A screen of crystals of space group P-6m2 for a chosen maximum zone-centre phonon frequency without LO shift

The task is to find, among 10 crystals of space group P-6m2, a crystal whose maximum zone-centre phonon frequency without LO shift is 669.6 cm⁻¹, within 20.0 cm⁻¹. Each candidate is calculated in turn with PBEsol as implemented in the unnamed plane-wave code. The table below lists the volume per atom of the candidates, as obtained in earlier calculations.

| candidate | volume per atom (Å³) |
|---|---|
| Pb6SeS5 | 31.9 |
| TaNbSi2 | 20.4 |
| HfCrN2 | 9.9 |
| Sc2Cl3F3 | 15.5 |
| Nb4MoC2N3 | 10.7 |
| CaLa3As3S | 32.2 |
| Y2AgAuO4 | 16.2 |
| Cu6RhIr | 12.0 |
| Zr2Ta2VN5 | 10.7 |
| Ta3Nb2N5 | 10.6 |

Among crystals of space group P-6m2, a larger volume per atom has mostly gone together with a lower maximum zone-centre phonon frequency without LO shift in earlier results, and the choice of candidates is guided by this. The search begins with Zr2Ta2VN5. Its maximum zone-centre phonon frequency without LO shift is 621.5 cm⁻¹. The result lies below the target. Moving to a smaller volume per atom, we calculate HfCrN2 (volume per atom 9.9 Å³) and find 660.5 cm⁻¹. No further crystals need to be examined, since this one meets the target within the tolerance.